This section searches 10 films with (100) faces for one with an ionisation energy of 7.146 eV, within 0.100 eV, calculating one candidate at a time with r2SCAN+rVV10 in VASP 6.6.1. Geometries come from an earlier relaxation with r2SCAN.

For each candidate, earlier calculations provide the band gap:

| candidate | crystal structure | film | band gap (eV) |
|---|---|---|---|
| TiO2(100) | rutile | 6.9 Å | 2.542 |
| AlInAsP(100) | Pmn2_1 | 10.2 Å | 1.399 |
| GaInS3(100) | C2/m | 8.0 Å | 1.949 |
| Cd2TeSe(100) | Pmn2_1 | 6.7 Å | 1.841 |
| Ge2Sn(100) | C2/m | 18.9 Å, H-capped | 0.212 |
| TlS(100) | I4/mcm | 3.8 Å | 1.370 |
| SiO2(100) | I4_1/amd | 5.3 Å | 4.818 |
| Ga2AsN(100) | Pmn2_1 | 7.1 Å | 1.548 |
| ZrS2(100) | Pca2_1 | 12.8 Å | 1.471 |
| Al2InSbAs2(100) | Imm2 | 10.5 Å | 0.857 |

Guiding the choice is a trend seen in earlier results for films with (100) faces: a larger band gap mostly goes with a higher ionisation energy.

1. Starting with Ge2Sn(100), the calculation gives 4.350 eV.
2. With the value below the target, TiO2(100) is tried next for its larger band gap of 2.542 eV. The result is 8.147 eV.
3. According to a straight line through the last two results, the target corresponds to a band gap near 1.928 eV. GaInS3(100), whose band gap of 1.949 eV is closest among those left, yields 7.080 eV.

Since the result falls within the tolerance of the target, this crystal is the answer and the search ends.